For MoP (WC type), we search for the biaxial strain in the (10-10) plane that gives a volume per atom of 15.354 Å³, with a tolerance of 0.040 Å³. The calculations use PET-OMat-S in UPET. You can pick from 0, +1.5, +3 and +4.5 %, and no other settings are possible for the runs.

The first setting is 0 %, which gives 14.502 Å³. It helps to remember that stretching a crystal usually gives it more volume. Our value is too low, so +1.5 % is the next setting on the right side, and it gives 14.772 Å³.

Drawing a straight line through the last two results, the target lies near +4.7 %. The nearest available setting, +4.5 %, gives 15.339 Å³. That falls within the tolerance, so the search is finished.

The following table gives each run mentioned so far, in the order in which it was made.

| strain (%) | volume per atom (Å³) |
|---|---|
| 0 | 14.502 |
| 1.5 | 14.772 |
| 4.5 | 15.339 |